We looked for a volume per atom of 33.32 Å³, within 0.80 Å³, among 10 crystals that contain lead. One candidate at a time was calculated with PBE in CP2K.

The following table lists the mean atomic mass, which is known for every candidate.

| candidate | structure | mean atomic mass (u) |
|---|---|---|
| Pb2SbBr | P3m1 | 154.02 |
| LuPb2AsO6 | P4/mmm | 76.03 |
| SiPbB2O6 | R-3 | 35.29 |
| Pb2TeSe | Pm | 155.24 |
| Ru2Pb2N3F3 | Fmm2 | 71.56 |
| ZrTiPb2O6 | P4mm | 64.95 |
| GePb | zinc blende | 139.91 |
| BaPbSO | R3m | 98.15 |
| Si2GePbN4O2 | P1 | 42.40 |
| Ca4Cu2PbBi | R-3m | 87.95 |

Among crystals that contain lead, a higher mean atomic mass mostly goes with a larger volume per atom, according to earlier results. We use this to guide the search. Ca4Cu2PbBi was calculated first and gave a volume per atom of 26.81 Å³. With the result below the target, we turned to BaPbSO, whose mean atomic mass of 98.15 u is higher. It yielded 25.46 Å³. The value for BaPbSO moved away from the target, which the rule of thumb did not predict. Other factors besides the mean atomic mass are involved. To raise the result, the next candidate needed a higher mean atomic mass. GePb, with 139.91 u, gave 33.71 Å³. It is therefore the crystal that was looked for. The search required three runs.